**Searching crystals with the rock-salt structure for a target band gap**

Among 8 crystals with the rock-salt structure, we look for one with a band gap of 0.49 eV within 0.10 eV. HSE06@PBE calculations in GPAW 26.7.0 handle one candidate after the other. A prior relaxation with LDA provides the crystal structures for these calculations. Below, we list the mean atomic mass that is already known for each candidate.

| candidate | mean atomic mass (u) |
|---|---|
| AgCl | 71.66 |
| BaTe | 132.47 |
| AgI | 117.39 |
| BaO | 76.66 |
| PbS | 119.63 |
| BaSe | 108.15 |
| PbSe | 143.09 |
| BaS | 84.70 |

Among crystals with the rock-salt structure, a higher mean atomic mass mostly goes with a smaller band gap, according to earlier results. The search uses this to pick candidates.

The search begins with BaS, which gives 3.01 eV. To bring the value down, the next candidate is PbSe, with a higher mean atomic mass of 143.09 u. It gives 0.43 eV. That matches the target of 0.49 eV within the tolerance, and the search ends after two runs.